Among 15 single layers that contain selenium, one with a minimum direct gap of 1.17 eV, within 0.06 eV, was sought. Candidates were calculated one after another with SCAN in GPAW. For reference, the candidates' mean nearest-neighbour distances from earlier calculations were as follows.

```
candidate  mean nearest-neighbour distance (Å)
InSe                                     2.642
Ga2SeS                                   2.402
In2SeS                                   2.583
InBiSe3                                  2.789
InSnBiSe4                                2.846
MoSeS                                    2.446
CdSnSe2                                  2.622
HgSnSe2                                  2.602
SnSe2                                    2.712
GaSe                                     2.449
InCuSe2                                  2.603
SnBiSbSe4                                2.888
ZnAl2Se4                                 2.390
GeSb2Se4                                 2.768
GeSeS                                    2.468
```

The search drew on earlier results for single layers that contain selenium, in which a larger mean nearest-neighbour distance mostly coincided with a smaller minimum direct gap.

The search began with InSe, which gave 2.01 eV. Above target, so the search moved to a larger mean nearest-neighbour distance: SnBiSbSe4 (2.888 Å) gave 0.95 eV. A straight line through the two latest results set the target near a mean nearest-neighbour distance of 2.837 Å, so InSnBiSe4, at 2.846 Å, was calculated next. It gave 1.17 eV. With this result inside the tolerance, the crystal was identified and no further candidates were examined. The search used three runs.